Calculations with PBEsol in VASP are used to determine the biaxial strain in the (100) plane at which Si3GeO8 (C2/m) has a minimum direct gap of 4.042 eV, within 0.020 eV. Calculations are available only at -1, -0.5, 0, +0.5 and +1 %, so the question can be answered only for these settings.

The search begins at 0 %, where the result is 3.849 eV.

Because the value falls short of the target and one run gives no direction, the next calculation is made at +0.5 %, with the result 3.755 eV.

Drawing a straight line through the two most recent results puts the target near −1.03 %. The closest setting that can be used, −1 %, yields 4.051 eV.

With this value inside the tolerance, no further runs are needed.